## Lattice parameter b of AlB3N4 (Amm2) as a function of share of B replaced by Ga, and where it meets the target

At what share of B replaced by Ga does the lattice parameter b of AlB3N4 (Amm2) come to 6.014 Å, within 0.050 Å? The runs below, done with PBEsol in VASP, answer this. I should say that runs are possible at 0, 33.3, 66.7 and 100 % and at nothing in between.

The first run was at 0 %, with a result of 5.414 Å. Next comes 33.3 %, with a result of 5.604 Å. The reason for this choice is that the first run, at an end of the available settings, gave a value that was too low, which leaves only one side open.

That step went the right way but not far enough, so the next run was at 66.7 %, further on. It gave 6.004 Å. That meets the target within the tolerance, so there was no need to go further. In all, the search used three runs.